We wanted to find the shear strain between [11-20] and [1-100] at which the band gap of GaAlN2 (R3m) came to 2.613 eV, within 0.020 eV, and answered this with revPBE calculations in GPAW 26.7.0. Before these calculations, the crystal structures had been relaxed with PBEsol. The available settings were 0, +2.25, +4.5 and +6.75 %, and no calculations were made between or beyond them.

We began at 0 % and obtained 2.810 eV.
With the first run at the end of the available range and its result too high, every remaining candidate lay on one side. We took +2.25 % next and obtained 2.725 eV.
According to a straight line through the two latest points, the target lay near +5.2 %. A run at +4.5 %, as close to this as possible, gave 2.624 eV.
The result was close enough to 2.613 eV, within the tolerance, and the search stopped here.